To find a crystal among 10 cadmium-doped crystals that contain nitrogen whose maximum gap near the Fermi level equals 1.145 eV within 0.100 eV, we calculated the maximum gap near the Fermi level candidate by candidate using r2SCAN in VASP. Values of the change in volume per atom for all candidates are available from earlier calculations and are listed below.

| candidate | crystal structure | defect | change in volume (%) |
|---|---|---|---|
| Ga5In3N8 | P3m1 | Cd-doped, cell of 48 atoms | 1.51 |
| Sc2Ga2InN5 | R3m | Cd-doped, cell of 40 atoms | 1.88 |
| GaIn3N4 | Pm | Cd-doped, cell of 32 atoms | 2.13 |
| Al2InN3 | P3m1 | Cd-doped, cell of 36 atoms | 2.53 |
| NaCNO | R3m | Cd-doped, cell of 32 atoms | 3.10 |
| GaAl3N4 | Pm | Cd-doped, cell of 32 atoms | 3.01 |
| AlBN2 | Pmc2_1 | Cd-doped, cell of 32 atoms | 2.85 |
| Sc4InN5 | I4/mmm | Cd-doped, cell of 50 atoms | 0.26 |
| Al2Ga3InN6 | P3m1 | Cd-doped, cell of 48 atoms | 1.31 |
| AlN | zinc blende | Cd-doped, cell of 54 atoms | 1.76 |

Earlier results for cadmium-doped crystals that contain nitrogen show that those with a larger change in volume per atom mostly also have a larger maximum gap near the Fermi level, and this trend guided the choice among the candidates.

1. The initial calculation, for Cd-doped Sc2Ga2InN5, gives 1.988 eV.
2. The value exceeds the target, and we therefore selected Cd-doped Al2Ga3InN6, whose change in volume per atom of 1.31 % is smaller. Its calculation gives 1.514 eV.
3. This is above the target, so we turned to a crystal with a smaller change in volume per atom, namely Cd-doped Sc4InN5 (0.26 %), which gives 0.411 eV.

Taken together with the rule that guided the search, the results so far place the desired crystal at a change in volume per atom between 0.26 % and 1.31 %. None of the candidates that remain untried falls within this interval, so the search ends here without a match. The closest value obtained was that of Cd-doped Al2Ga3InN6, at 1.514 eV.